### Maximum zone-centre phonon frequency without LO shift screening of crystals of space group Cmmm

The task is to find which of 12 crystals of space group Cmmm has a maximum zone-centre phonon frequency without LO shift of 236.78 cm⁻¹, within 20.00 cm⁻¹. We calculate the maximum zone-centre phonon frequency without LO shift one candidate at a time with rev-vdW-DF2 in CP2K.

Earlier calculations give the mean nearest-neighbour distance of each candidate, as listed below.

```
candidate,mean nearest-neighbour distance (Å)
Rb2Ca2BrCl5,2.8941
AlMo,2.6980
SnBrCl,2.9072
AlW,2.6947
SrBrCl,2.9395
GeSnO4,1.9511
HfSnO4,2.0821
Cs2Ca2BrCl5,2.9353
PbBrCl,2.9571
TaW3,2.7397
CaBrCl,2.7815
K2Ca2BrCl5,2.8367
```

Earlier results for crystals of space group Cmmm show that a larger mean nearest-neighbour distance mostly goes with a lower maximum zone-centre phonon frequency without LO shift. This guides the choice of the next candidate.

Starting with GeSnO4, we obtain 736.60 cm⁻¹.

The result exceeds the target. We move to a larger mean nearest-neighbour distance and take K2Ca2BrCl5 (2.8367 Å), which yields 286.83 cm⁻¹.

From the last two results, a linear estimate gives a mean nearest-neighbour distance of about 2.9352 Å. The closest candidate left is Cs2Ca2BrCl5 (2.9353 Å), which gives 266.89 cm⁻¹.

To bring the value down, we pick a crystal with a larger mean nearest-neighbour distance, PbBrCl at 2.9571 Å. It gives 212.96 cm⁻¹.

Too low. The next choice is SrBrCl, with a smaller mean nearest-neighbour distance of 2.9395 Å, and it returns 220.27 cm⁻¹.

That value meets the target, which identifies this crystal and ends the search.